Calculations with SIESTA 5.4.2 at the PBE level were carried out candidate by candidate to find which of 12 films that contain arsenic has an electron affinity of 4.8 eV within 0.1 eV. The geometries were taken from earlier relaxations performed with LDA. The following table collects the band gaps of the candidates, which are known from earlier calculations.

```json
[
  {"candidate": "InAs(11-20)", "crystal structure": "wurtzite", "film": "6.4 Å", "band gap (eV)": 1.07},
  {"candidate": "AlInSbAs(11-20)", "crystal structure": "P3m1", "film": "8.5 Å", "band gap (eV)": 1.09},
  {"candidate": "Al3BAs4(11-20)", "crystal structure": "R3m", "film": "3.8 Å", "band gap (eV)": 1.55},
  {"candidate": "K2NiAs2(100)", "crystal structure": "Cmcm", "film": "6.4 Å", "band gap (eV)": 0.51},
  {"candidate": "AlGa4As3P2(11-20)", "crystal structure": "R3m", "film": "5.9 Å", "band gap (eV)": 0.27},
  {"candidate": "Ga3AlAs4(010)", "crystal structure": "Cm", "film": "5.9 Å", "band gap (eV)": 0.91},
  {"candidate": "Al4InSbAs4(010)", "crystal structure": "Imm2", "film": "8.2 Å", "band gap (eV)": 0.85},
  {"candidate": "In5SbAs2P2(100)", "crystal structure": "I-4m2", "film": "8.6 Å", "band gap (eV)": 0.91},
  {"candidate": "B3SbAs2(100)", "crystal structure": "Imm2", "film": "6.9 Å", "band gap (eV)": 0.49},
  {"candidate": "Ga3As2N(11-20)", "crystal structure": "P3m1", "film": "5.6 Å", "band gap (eV)": 0.63},
  {"candidate": "Ga2AsP(11-20)", "crystal structure": "R3m", "film": "5.8 Å", "band gap (eV)": 0.24},
  {"candidate": "AlIn4As2P3(11-20)", "crystal structure": "R3m", "film": "4.1 Å", "band gap (eV)": 1.84}
]
```

Since earlier results for films that contain arsenic show that a larger band gap mostly goes with a smaller electron affinity, the candidates are chosen with this in mind.

The search starts with Al3BAs4(11-20), which yields an electron affinity of 3.7 eV. The value lies below the target, and the next candidate, InAs(11-20), has a smaller band gap of 1.07 eV. It yields 4.1 eV. As the result is too low, Al4InSbAs4(010) was taken next because of its smaller band gap, 0.85 eV, and it gives 4.0 eV. This result for Al4InSbAs4(010) goes against the rule of thumb, moving away from the target, and so the band gap cannot be all that matters. With the result below the target, we turned to B3SbAs2(100), whose band gap of 0.49 eV is smaller, and found 4.6 eV. On a linear estimate, the target should be met at a band gap near 0.37 eV. AlGa4As3P2(11-20), with a band gap of 0.27 eV, is the nearest of the remaining crystals and gives 4.8 eV. As this value agrees with 4.8 eV within the tolerance, this is the crystal sought, and the search ends here.